**Finding the biaxial strain in the (0001) plane that gives MoSeS (P-6m2) a wanted in-plane stress**

We want the in-plane stress of MoSeS (P-6m2) to be 5.09 GPa, within 0.50 GPa, and vary the biaxial strain in the (0001) plane to get there. The calculations use LDA in CP2K 2026.2. Only the following settings can be run: -2, -1, +1 and +2 %.

Starting at -1 %, the value comes out as -2.78 GPa. Current value: too low. Because more stretching needs more tensile stress, the search moves toward +1 %. Result: 2.60 GPa. Drawing a straight line through the last two points puts the target near +1.9 %. We run at +2 %, the closest setting, and get 5.02 GPa. That is close enough to the target 5.09 GPa, and the search ends after three runs.